Determination of the pressure required for a target volume per atom in Sb (Pm-3m)

For Sb (Pm-3m), the pressure required to bring the volume per atom to 28.9 Å³, within 0.1 Å³, was established by a series of PBEsol calculations with SIESTA 5.4.2. Runs can be performed only at the settings 0, 0.5, 1 and 1.5 GPa, and no intermediate values are accessible.

The search was started at 0 GPa, where 29.3 Å³ was found. The value obtained so far was too high. Since pressure lowers the volume per atom, the search moved to 0.5 GPa, which gave 29.1 Å³.

A straight line through the last two runs reaches the target at about 1.00 GPa. The nearest available setting, 1 GPa, gave 28.9 Å³. The deviation from the target of 28.9 Å³ is smaller than the tolerance, and the search was stopped at this point.